The task is to find the biaxial strain in the (001) plane that brings the strain normal to the plane of Si2GeC (P-4m2) to -0.8 %, within 0.2 %. Calculations with PBE in GPAW answer it. We restrict the search to -2, -1, +1 and +2 %, since the setup allows runs at these settings only.

The first run, at -1 %, gives 0.7 %. The current value is too high, and a crystal that is stretched in a plane usually gets thinner across it. The next run therefore uses +2 % and returns -1.7 %. By a linear estimate, the target lies at about +0.9 %. The run at +1 %, the nearest available setting, gives -0.8 %. The value is close enough to -0.8 %, so no further runs follow.